# Screening crystals of three elements for a target band gap

We sought which of 10 crystals of three elements has a band gap of 2.298 eV, within 0.100 eV, calculating the band gap one candidate at a time with PBE in VASP 6.6.1. The mean atomic mass of each candidate, which was already known, is listed in the following table.

```
candidate	structure	mean atomic mass (u)
ZnPbS2	P3m1	84
K2NiF4	I4/mmm	30
Cd7Te6Se	R-3m	117
Zn5TeSe4	I-4m2	77
Cu2NCl	P4_2	44
LiTaF6	R-3	38
NaEuCd2	P4/mmm	100
ScAlO3	P3m1	24
CaMg3O4	Pm-3m	22
Sr3MgSi8	R32	43
```

Since earlier results for crystals of three elements show that a higher mean atomic mass mostly goes with a smaller band gap, the candidates are chosen with this in mind.

A first calculation for Cu2NCl gives 0.000 eV. The value lies below the target, and the next candidate, CaMg3O4, has a lower mean atomic mass of 22 u. It yields 3.381 eV. A linear estimate from the last two results places the target near a mean atomic mass of 29 u. The closest remaining candidate is K2NiF4, with 30 u. It gives 1.694 eV. On a linear estimate from the two most recent results, the target corresponds to a mean atomic mass near 27 u. The closest remaining candidate is ScAlO3, at 24 u. Its result is 3.246 eV. The search therefore concludes without finding a suitable crystal. According to the guiding rule and the values obtained so far, the mean atomic mass of the wanted crystal should lie between 24 u and 30 u, but every untried candidate lies outside this window. The nearest value, 1.694 eV, was found for K2NiF4.